The question here is at which biaxial strain in the (0001) plane the band gap of WTeSe (P-3m1) reaches 1.09 eV, within 0.01 eV, and we answer it with GLLB-SC calculations in GPAW. The starting point is a set of structures relaxed with r2SCAN+D3(BJ), a different method from the one behind these results. What we have to work with is a fixed set of settings, namely -1, 0, +1 and +2 %.

The first run is at 0 %, and it comes out at 1.06 eV. The value falls short, and with only one point we don't know which way to go. A second run at +2 % gives 0.81 eV.

That went the wrong way, so we switch to the other side, at -1 %, and get 1.10 eV. That is within the tolerance of the target, so the search stops here. Interpolated between the runs, the setting for exactly 1.09 eV would be about -0.75 %.